**Finding the share of In replaced by Ga that gives Al2In3Sb5 (Imm2) the wanted density**

We look for the share of In replaced by Ga that gives Al2In3Sb5 (Imm2) a density of 4.80 g/cm³, within 0.01 g/cm³. Each run is a PBE calculation in VASP 6.6.1. The available settings are 0, 33.3, 66.7 and 100 %. No other values can be used.

The first run is at 66.7 %. It gives 4.87 g/cm³. Too high. With only one run, the direction is unknown. So we try 33.3 % next and get 4.91 g/cm³. We went the wrong way. A run on the other side, at 100 %, gives 4.81 g/cm³. We are close enough to 4.80 g/cm³ now, so we stop. In total we made three runs.